The target is a band gap of 0.79 eV, within 0.04 eV, among 8 crystals of space group P3m1. Each candidate's band gap is calculated in turn with PBEsol+D3(BJ) in Quantum ESPRESSO. Before these calculations, the structures were relaxed with PBEsol, a different method.

The table gives the known mean atomic mass of each candidate.

| candidate | mean atomic mass (u) |
|---|---|
| AlGaInAs3 | 73 |
| Mg8SeS7 | 31 |
| GaInSbP | 84 |
| AlGaInP3 | 51 |
| AlBSbP | 48 |
| GaInSbN | 80 |
| Cd3SeS2 | 80 |
| AlGaInSb3 | 96 |

Earlier results for crystals of space group P3m1 show that those with a higher mean atomic mass mostly have a smaller band gap. I used this to choose the candidates. First candidate: Mg8SeS7, giving 2.65 eV. Too high. I moved to a higher mean atomic mass with GaInSbP (84 u), which gives 0.00 eV. A linear estimate through the last two results puts the mean atomic mass at about 68 u. The nearest remaining crystal, AlGaInAs3 at 73 u, gives 0.15 eV. Below the target. AlGaInP3 has a lower mean atomic mass, 51 u, and gives 1.07 eV. The search is finished without a match. Going by the results so far and the rule that guided the search, the mean atomic mass of the wanted crystal should lie between 51 u and 73 u, and none of the untried candidates lies in that range. The closest result was that of AlGaInP3, at 1.07 eV. This took four runs in total.